One of 8 crystals that contain bismuth is wanted with a band gap of 2.4 eV, within 0.1 eV. Candidates are calculated one at a time with GLLB-SC, using GPAW 26.7.0. The crystal structures used here had previously been brought to equilibrium with PBEsol.

The following table gives the known mean atomic mass for every candidate.

| candidate | mean atomic mass (u) |
|---|---|
| BiSbO4 (P2_1/c) | 65.79 |
| K3Bi (Fm-3m) | 81.57 |
| BaMg2Bi2 (P-3m1) | 120.78 |
| SrCdBiF (P4/nmm) | 107.00 |
| Li3Bi (P6_3/mmc) | 57.45 |
| Li2NbBiO6 (R3) | 41.18 |
| Cs2CuBiCl6 (Fm-3m) | 75.10 |
| AgBiS2 (R-3m) | 95.24 |

Earlier results for crystals that contain bismuth offer a useful guide: among them, a higher mean atomic mass mostly goes with a smaller band gap. That pattern shapes the choice of which candidate to try.

To start with, BiSbO4 is calculated and gives 2.9 eV.

That is too high, so the next candidate should have a higher mean atomic mass: K3Bi, with 81.57 u. It gives 1.9 eV.

Drawing a straight line through the two latest results suggests a mean atomic mass of roughly 73.68 u. The nearest remaining candidate is Cs2CuBiCl6, at 75.10 u, which yields 2.4 eV.

That falls inside the tolerance, so this is the crystal the search set out to find.